# Finding the strain along [100] under uniaxial stress at which Ca2Li2SbAs (Pmm2) reaches a given density

We searched for the strain along [100] under uniaxial stress that brings the density of Ca2Li2SbAs (Pmm2) to 3.296 g/cm³ within 0.006 g/cm³, using PBE in GPAW. No setting other than -2.4, -1.2, 0, +1.2 and +2.4 % can be run.

First result: 3.361 g/cm³, at 0 %. So far the result is too high, and stretching a crystal usually lowers its density. The search therefore moves to +2.4 %, with 3.296 g/cm³. The result is within tolerance, which ends the search after two runs.